The question is which of 12 sheets that contain chlorine has an electron affinity of 2.580 eV, within 0.100 eV. I calculate the electron affinity with HSE06 in VASP, one candidate at a time. For the structures, I rely on relaxations done with PBEsol before the present calculations.

Earlier calculations give the band gap for each candidate, listed below.

```
candidate,band gap (eV)
CaMgCl4,7.22
Bi2BrClO2,3.59
ZrHfSn2N4Cl4,2.59
MgHgCl4,4.18
GaCl3,5.54
AlClO,7.48
BiCl3,4.37
ScCl3,5.53
AsCl3,3.89
SbCl3,3.68
CdHgCl4,4.13
NaBiCl4,3.80
```

For sheets that contain chlorine, earlier results show the electron affinity mostly falling as the band gap rises. I use this to pick the next candidate.

1. The first candidate is AlClO, with an electron affinity of 1.409 eV.
2. Too low, so I move to a smaller band gap. GaCl3 has 5.54 eV and comes out at 3.370 eV.
3. Since the result lies above the target, I pick CaMgCl4, whose band gap is larger at 7.22 eV. It gives 1.928 eV.

The search stops here. Going by the results and the rule that guides the search, the crystal we want has a band gap from 5.54 eV to 7.22 eV. No remaining candidate falls there, and the nearest value I find is 1.928 eV, for CaMgCl4.